Among 9 crystals of space group Cm, the one with a bulk modulus of 114.8 GPa, within 5.0 GPa, is sought. The bulk modulus is calculated for one candidate at a time with MACE-MPA-0+D3(BJ) in MACE. The formation energy of each candidate, known from earlier calculations, is listed in the following table.

```
candidate,formation energy (eV/atom)
HfPtSnS6,-0.86
Ti4SN4O,-1.55
Mg2TiSiO6,-2.95
Hf2SeS3,-1.62
ScGa2InO6,-2.34
Sc3Al4GaN8,-1.46
Mg2ScGa3O8,-2.58
Cd4HgSe5,-0.50
Hg7Te5SeS,-0.11
```

Among crystals of space group Cm, earlier results indicate that the bulk modulus is mostly lower where the formation energy is higher. This trend was used in selecting candidates.

1. The calculation for HfPtSnS6, chosen as the first candidate, gives 47.0 GPa.
2. As the value falls short of the target, a candidate with a lower formation energy is chosen, namely Hf2SeS3 (−1.62 eV/atom), which yields 41.2 GPa.
3. Against the expected tendency, Hf2SeS3 gives a value further from the target, so the formation energy cannot be the sole criterion. Further calculations are performed. A crystal with a lower formation energy is required because the result lies below the target. Mg2TiSiO6, with a formation energy of −2.95 eV/atom, is calculated next and gives 164.8 GPa.
4. A straight line through the last two results places the target at a formation energy of about −2.41 eV/atom. Of the remaining candidates, ScGa2InO6 (−2.34 eV/atom) comes closest and gives 111.5 GPa.

As this value lies within the tolerance of the target, the search among the crystals was concluded with this candidate.